The question here is which biaxial strain in the (100) plane brings the minimum direct gap of Al5Ga2As7 (C2) to 1.52 eV within 0.01 eV. It is answered with PBEsol calculations in VASP 6.6.1. At settings other than -3, -1.5, 0, +1.5 and +3 %, no runs could be done.

We start at 0 %, which gives 1.43 eV. Too low so far, and with only one run the direction is not known. A second run at +3 % gives 0.98 eV.

The last step led away from the target. Switching to the other side at −1.5 % gives 1.49 eV. This moved toward the target without reaching it, so we go further to −3 %, which gives 1.52 eV. This is within the tolerance, so the search ended after four runs.

The table below lists all runs described above, in the order in which they were made.

| strain (%) | minimum direct gap (eV) |
|---|---|
| 0 | 1.43 |
| 3 | 0.98 |
| −1.5 | 1.49 |
| −3 | 1.52 |